# Volume per atom as a selection criterion for crystals of space group Immm that contain nitrogen

This section describes a search among 11 crystals of space group Immm that contain nitrogen for one whose volume per atom equals 10.351 Å³, within 0.100 Å³. Each candidate is calculated individually with SevenNet-l3i5 in SevenNet.

The following table lists the candidates and their known mean atomic mass.

| candidate | mean atomic mass (u) |
|---|---|
| Zr2MoN3 | 53 |
| Sc3Zr2N3O4 | 35 |
| V2CrN3 | 33 |
| Ti2NbN3 | 38 |
| Zr2Hf3N5 | 79 |
| ZrHf3N2 | 109 |
| Zr2Ti2NbN5 | 44 |
| Sc2AlN3 | 26 |
| Nb2CrCN2 | 46 |
| TaNb2N3 | 68 |
| HfTi2N3 | 53 |

For crystals of space group Immm that contain nitrogen, previous results indicate that the volume per atom is mostly larger where the mean atomic mass is higher. The next candidate is chosen on this basis.

The search begins with Zr2Hf3N5. Its volume per atom is calculated to be 11.894 Å³.

The target has been exceeded, which calls for a lower mean atomic mass. The next candidate is HfTi2N3, with 53 u, and the result is 10.360 Å³.

The value agrees with the target of 10.351 Å³ within the tolerance, so this crystal is the one being looked for.